For ZnAlAsSe (R3m), the share of As replaced by Sb that gives a density of 4.60 g/cm³, within 0.01 g/cm³, is sought with PBEsol calculations in GPAW. Runs can be made at 0, 33.3, 66.7 and 100 % and at no other settings.

Run one: 66.7 %, with 4.66 g/cm³. Too high so far. With a single run the direction is unknown, so 100 % is tried next: 4.71 g/cm³. On a straight line through the last two points, the target lies at about 27 %. A run at the nearest setting, 33.3 %, gives 4.60 g/cm³. The result lies within tolerance, and the search is complete after three runs.